**Searching crystals of space group P3m1 that contain tin for a wanted maximum zone-centre phonon frequency without LO shift**

This search covers 13 crystals of space group P3m1 that contain tin. The target is a maximum zone-centre phonon frequency without LO shift of 377.8 cm⁻¹, within 20.0 cm⁻¹. We run PET-OMat-S in UPET for one candidate at a time. The table below shows the mean nearest-neighbour distance for each candidate. These values come from earlier calculations.

```
candidate	mean nearest-neighbour distance (Å)
Si3Ge5Sn3C	2.40
Si6Ge7Sn2C	2.37
NiCuSn3	2.70
Ti2Sn2Pb3C3	2.35
SiGe2Sn	2.51
MgGeSnS3	2.72
Ti2Ta3Sn2C3	2.24
Si6Ge5Sn	2.44
CdHgSnSe3	2.74
VSi2SnC2	2.05
Si3GeSn2C4	2.03
CoNiSn	2.53
Cd5SnSe4S2	2.66
```

Earlier results for crystals of space group P3m1 that contain tin show a pattern. Those with a larger mean nearest-neighbour distance mostly have a lower maximum zone-centre phonon frequency without LO shift. This guides our choice. The first candidate is CoNiSn. The calculation gives 249.8 cm⁻¹. Too low. We move to a smaller mean nearest-neighbour distance and choose Si3Ge5Sn3C, whose mean nearest-neighbour distance is 2.40 Å. The result is 519.9 cm⁻¹. A linear estimate from the last two results gives a mean nearest-neighbour distance of about 2.47 Å. Among the crystals left, Si6Ge5Sn is nearest, at 2.44 Å. It gives 460.1 cm⁻¹. Too high. We move to a larger mean nearest-neighbour distance and choose SiGe2Sn, whose mean nearest-neighbour distance is 2.51 Å. The result is 365.1 cm⁻¹. This value is close enough to 377.8 cm⁻¹. We have found our crystal.